Calculations with rigid-ion Morse in LAMMPS locate the biaxial strain in the (11-20) plane that brings the volume per atom of Mg4Zn3O7 (R3m) to 8.957 Å³, within 0.030 Å³. Values exist only at -4.5, -3, -1.5 and 0 %, with no intermediate settings.

At 0 % the result is 9.321 Å³. The result is too high, and because stretching a crystal usually gives it more volume, the correction points toward −1.5 %. The run there gives 9.138 Å³. A straight line through the last two runs reaches the target at about −3.0 %, and the nearest available setting, −3 %, gives 8.964 Å³. This meets the target within the tolerance and concludes the search.

The runs are tabulated below in order of execution.

\begin{tabular}{lr}
\hline
strain (\%) & volume per atom (Å³) \\
\hline
0 & 9.321 \\
-1.5 & 9.138 \\
-3 & 8.964 \\
\hline
\end{tabular}